Calculations with PBEsol, performed in VASP, are used to determine the strain along [11-20] under uniaxial stress at which the volume per atom of AlGa2InO6 (R3) equals 10.05 Å³ to within 0.01 Å³. Within this study, a crystal can be evaluated at -3, -2, -1 and 0 % only.

The search begins at -2 %, where the result is 10.01 Å³. So far the value is too low. It is known that stretching a crystal usually gives it more volume. The search therefore moves to 0 %, and the result is 10.08 Å³. A linear estimate from the two latest runs gives approximately -0.9 %. The nearest available setting is -1 %, where the result is 10.04 Å³. The result lies within the tolerance, so the search is concluded.